# Searching among crystals that contain gallium for a given band gap

Among 10 crystals that contain gallium, the aim was to find one with a band gap of 1.568 eV, within 0.100 eV. Each candidate was calculated separately with vdW-DF in SIESTA. All crystals had first been relaxed with PBEsol, and these structures were then used for the calculations.

The table below gives the mean atomic mass of every candidate, which was known before the search.

| candidate | structure | mean atomic mass (u) |
|---|---|---|
| Zn4Ga2O7 | P6_3/mmc | 39.46 |
| GaIn2As3 | I-4m2 | 87.35 |
| Cr3Ga | Pm-3n | 56.43 |
| YGa2BN4 | Pm | 36.90 |
| Nb5CrGa2 | P-4m2 | 82.00 |
| AlGa3In2Sb4As2 | Cm | 91.89 |
| Al2Ga3InP6 | R3 | 46.98 |
| AlGa2BN4 | Pm | 29.16 |
| MgAlGaO4 | R3m | 26.43 |
| NbCr2Ga | Ama2 | 66.66 |

Since earlier results for crystals that contain gallium mostly paired a higher mean atomic mass with a smaller band gap, this was used to decide which candidate to try.

The first calculation was for Cr3Ga, and the result was 0.000 eV. To bring the value up, a candidate with a lower mean atomic mass was needed. The choice was AlGa2BN4, at 29.16 u, and its result was 3.199 eV. A linear estimate from the last two results placed the target at a mean atomic mass of about 43.06 u. The nearest candidate left was Zn4Ga2O7 (39.46 u), which gave 1.380 eV. A straight line through the last two results put the target at a mean atomic mass of about 38.40 u. Of the remaining candidates, YGa2BN4 came closest, with 36.90 u, and it gave 1.524 eV. This identified the crystal that had been sought, so no more candidates were checked.